This section searches 10 crystals that contain titanium for a crystal with a Debye temperature of 485 K, allowing a deviation of 10 K. Calculations with SevenNet-l3i5 in SevenNet are carried out for one candidate after another. From earlier calculations, the volume per atom is known for every candidate. The values are shown below.

| candidate | volume per atom (Å³) |
|---|---|
| TiTa2Nb2N5 (C2/m) | 10.690 |
| TiAlPtW (P4mm) | 15.434 |
| TiTaCo6 (P-6m2) | 11.875 |
| Ti2MnFe (P4/mmm) | 13.084 |
| TiVN2 (P4/mmm) | 9.279 |
| TiTaRu2 (P4/mmm) | 15.333 |
| Sr2ZrTiO6 (Fm-3m) | 13.466 |
| ZrTiC2 (P4/nmm) | 11.730 |
| Sc3TiO6 (P-62m) | 14.334 |
| TiGe2S2O4 (P1) | 18.681 |

In earlier results for crystals that contain titanium, those with a larger volume per atom mostly had a lower Debye temperature. The search relies on this trend when choosing candidates.

The first candidate is TiTaRu2, whose Debye temperature comes out as 274 K.

This is too low, so the next candidate should have a smaller volume per atom: ZrTiC2, with 11.730 Å³. It gives 761 K.

The last two results, joined by a straight line, indicate a volume per atom of about 13.772 Å³. The next candidate is therefore Sr2ZrTiO6, whose volume per atom of 13.466 Å³ is closest, and the calculation gives 575 K.

From the last two results, a linear estimate puts the target at a volume per atom of about 14.306 Å³. The best match among the remaining candidates is Sc3TiO6, with 14.334 Å³. It gives 453 K.

The interval from 13.466 Å³ to 14.334 Å³ is where, according to the results and the guiding rule, the volume per atom of the wanted crystal should lie. None of the candidates not yet computed falls inside it, and the search therefore ended without a result. Its closest approach was Sc3TiO6, at 453 K.